Calculations with PBEsol+DMFT in w2dynamics are used to identify, among 13 crystals of space group P4/nmm, a crystal with a maximum lasting d-shell moment of 3.4 μB, within 0.1 μB. Candidates are taken one at a time. Before these calculations, the structures had been relaxed with r2SCAN. The DMFT results are for the paramagnetic state at 600 K.

The table below lists the maximum instantaneous d-shell moment of each candidate as obtained in earlier calculations.

| candidate | max. instantaneous moment of a d shell (μB) |
|---|---|
| PtRh | 1.310 |
| CrWSbO | 3.731 |
| TiVAs | 1.954 |
| TaVSi | 1.991 |
| ZnCuO2 | 0.961 |
| NiRu | 1.587 |
| ZrTiGe | 1.646 |
| VAu | 2.069 |
| TiTaN | 1.458 |
| CrWPO | 3.524 |
| TiHg | 1.748 |
| CrWAsO | 3.626 |
| ZnAlFe2Co4 | 2.736 |

Previous results for crystals of space group P4/nmm show maximum instantaneous d-shell moment and maximum lasting d-shell moment rising together in most cases, those with a larger maximum instantaneous d-shell moment having a larger maximum lasting d-shell moment. This was used to direct the search.

The first calculation, for CrWSbO, yields a maximum lasting d-shell moment of 3.6 μB. The value exceeds the target. The next candidate therefore has a smaller maximum instantaneous d-shell moment: CrWAsO, at 3.626 μB, which gives 3.5 μB. As the result lies within the tolerance, the search ended with this crystal.